The search covers 8 crystals of space group C2, with a target band gap of 1.51 eV and a tolerance of 0.20 eV. Calculations are made with r2SCANh in VASP 6.6.1, one candidate at a time. Structures relaxed beforehand with PBEsol were used.

Each candidate is listed below together with its known mean atomic mass.

| candidate | mean atomic mass (u) |
|---|---|
| Lu2NbVO8 | 51.8 |
| HfSi2O6 | 36.7 |
| Ga2Cd2BiSbS8 | 68.0 |
| ScInSi2O7 | 29.8 |
| Sc2Cu2SeS3 | 49.0 |
| ZrSi2O6 | 27.0 |
| Si2GeO6 | 25.0 |
| TiSi2O6 | 22.2 |

For crystals of space group C2, earlier calculations indicate that the band gap is mostly smaller where the mean atomic mass is higher. Candidates are selected with this in mind.

1. The search starts with Sc2Cu2SeS3, for which 1.96 eV is obtained.
2. This is too high, so a crystal with a higher mean atomic mass is taken next: Lu2NbVO8, with 51.8 u. It gives 3.87 eV.
3. Contrary to the rule of thumb, Lu2NbVO8 lies further from the target, which shows that the mean atomic mass alone does not decide. The search goes on. Since the value is too high, Ga2Cd2BiSbS8 is calculated next for its higher mean atomic mass of 68.0 u. The result is 1.54 eV.

This crystal is therefore the one that was sought, and the search ends.